Calculations with PBEsol, carried out in CP2K, are used to find the biaxial strain in the (0001) plane at which Si3Sn2Pb3 (R3m) has an in-plane stress of 1.7 GPa, to within 0.2 GPa. At settings other than -2, -1, +1 and +2 %, no runs could be done.

The calculation at −2 % serves as a starting point and gives −1.9 GPa. The current result is too low, and more stretching needs more tensile stress. This fixes the side on which the next setting is chosen. At +1 % the calculation gives 0.9 GPa.

A straight line through the last two runs reaches the target at about +1.9 %. The nearest available setting is +2 %, which gives 1.7 GPa. The result therefore agrees with the target of 1.7 GPa within the tolerance, and no further run is needed.

For reference, the complete sequence of runs is given below.

```
strain (%)  in-plane stress (GPa)
−2                           −1.9
1                             0.9
2                             1.7
```